The target is a change in volume per atom of -2.187 % for TiOF2 (P4/mmm), with a tolerance of 0.100 %. The pressure is varied between runs, each calculated with PET-OMAD-S in UPET. At settings other than 1.5, 3, 4.5 and 6 GPa, no runs could be done.

Starting at 6 GPa, one obtains -4.109 %. The first run was made at one end of the available range of settings, and its value was too low. Only settings on one side therefore remain, and the next run, at 4.5 GPa, gives -3.170 %.

Drawing a straight line through the two most recent results gives an estimate of about 2.9 GPa. At the nearest available setting, 3 GPa, the value is -2.177 %. With this value the tolerance is met, and the search is complete.